The task was to set the biaxial strain in its plane so that ZrPtSe3S (single layer) had a film height of 3.349 Å, within 0.005 Å. Calculations with PBEsol in VASP answered it. The available settings were -1.5, -0.75, 0, +0.75 and +1.5 %. No others could be used.

First we tried -0.75 %. That gave 3.339 Å. That was too low. One run did not show which way to go, so we tried -1.5 %. It gave 3.363 Å. Results for the neighbouring settings -1.5 % and -0.75 % bracketed the target of 3.349 Å. Neither was close enough. The best was -0.75 %, with 3.339 Å. A straight line between the two results hit the target at about -1.06 %. No setting was found.